The question is which biaxial strain in the (0001) plane brings the mean nearest-neighbour distance of Sc4AlN5 (R-3m) to 2.2188 Å, within 0.0020 Å. Calculations with PBE in the unnamed plane-wave code answer it. The available settings are -1, 0, +1 and +2 %. No others can be run.

Starting at 0 % yields 2.2064 Å. So far the result is too low. Since stretching a crystal usually moves its atoms apart, the next setting is +2 %. It gave 2.2310 Å. A straight line through the last two results points to roughly +1.0 %. The next run uses +1 %, the nearest setting. It yields 2.2187 Å. The result lies within the tolerance. No further runs are needed.